Which of 16 crystals that contain hafnium has a mean nearest-neighbour distance of 2.1904 Å, to within 0.0300 Å? To answer this, the mean nearest-neighbour distance is calculated candidate by candidate with LAK, using VASP. The candidates are listed below together with their mean atomic mass, which is known beforehand.

| candidate | structure | mean atomic mass (u) |
|---|---|---|
| HfSiC2 | P-4m2 | 57.65 |
| ZrHfCN | R3m | 73.93 |
| BaCaHf2O6 | P4/mmm | 63.04 |
| HfRhGe | P-62m | 118.01 |
| SrHf2PbO6 | Pmm2 | 74.78 |
| HfGeO4 | Cmmm | 52.52 |
| HfSiO4 | P-3m1 | 45.10 |
| BaSrHf2O6 | P4/mmm | 67.79 |
| HfNiSn | half-Heusler | 118.63 |
| HfAlPd2 | I4/mmm | 104.58 |
| ZrHf3O8 | I-42m | 62.89 |
| NaLaHf2O6 | P4/mmm | 61.49 |
| Li8HfO6 | R-3 | 22.00 |
| ZrHf5N6 | P-6m2 | 88.98 |
| HfTaV2Ge2 | P4mm | 101.10 |
| ZrHfSe4 | I-4m2 | 97.60 |

Earlier results for crystals that contain hafnium show that those with a higher mean atomic mass mostly also have a larger mean nearest-neighbour distance, and this guides the choice of the next candidate.

We begin with ZrHfSe4, and the calculation gives 2.6690 Å.

This is too high, so the next candidate should have a lower mean atomic mass. We choose HfSiC2, whose mean atomic mass is 57.65 u, and obtain 2.0068 Å.

From the last two results on a straight line, the target lies at about 68.73 u in mean atomic mass. The run on BaSrHf2O6 (67.79 u) gives 2.2514 Å.

By a straight line through the last two results, the target lies near a mean atomic mass of 65.26 u. BaCaHf2O6 comes closest among the rest (63.04 u) and gives 2.2403 Å.

Since the result lies above the target, we turn to a crystal with a lower mean atomic mass, namely NaLaHf2O6 at 61.49 u. It gives 2.2053 Å.

The crystal therefore matches the target within the tolerance and is the one the search was looking for.